Here we have 14 crystals that contain tin. We want one whose minimum direct gap is 1.25 eV, give or take 0.05 eV. The runs use PBEsol+D3(BJ) in GPAW, one candidate at a time. Before these calculations, all structures had been relaxed with PBE+D3(BJ).

The mean atomic mass is already known for every candidate. The table lists it.

```
candidate	structure	mean atomic mass (u)
SnO	Pmn2_1	67.4
ZnSnO2	P4mm	54.0
SnSe2	CdI2 type	92.2
SnPbP2	R3m	97.0
Ca2CdSnCl8	P4mm	49.6
CdSnO2	P4/nmm	65.8
SnSeS	P6_3mc	76.6
ZnSnO2	Pm	54.0
Sn3SeS5	Cm	66.2
SnSeS	P2_1/m	76.6
SnO	Cmc2_1	67.4
SnPbSbP	R3m	119.7
ZnSnO2	Pmm2	54.0
ZnCdSnO3	P4mm	57.4
```

Earlier results hold a useful hint for crystals that contain tin. Those with a higher mean atomic mass tend to have a smaller minimum direct gap. So the mean atomic mass guides the search.

We begin with SnPbSbP and obtain 0.63 eV. The result is too low. A crystal with a lower mean atomic mass should help. We choose SnPbP2, at 97.0 u, and get 0.63 eV. Too low. We need a lower mean atomic mass, so we take SnSeS (P2_1/m) (76.6 u). It gives 0.84 eV. This is too low. So we pick a crystal with a lower mean atomic mass: CdSnO2, with 65.8 u. It gives 1.29 eV. This is the crystal we want. It took four runs to find it.